Question: which share of Te replaced by Se gives AlTe (single layer) a mean nearest-neighbour distance of 2.606 Å, within 0.008 Å? It is answered by runs with r2SCAN in VASP 6.6.1. Only the following settings are available: 0, 16.7, 50, 83.3 and 100 %.

Run one is made at 83.3 % and gives 2.468 Å. One run cannot tell which way raises the value, so the next is at 100 %. It gives 2.452 Å. The last step went the wrong way, so the next run is at 50 %, on the other side. It gives 2.513 Å. Right direction, too short a step: 0 % is tried next and gives 2.610 Å. Since this lies within the tolerance of the target value, no further runs are needed.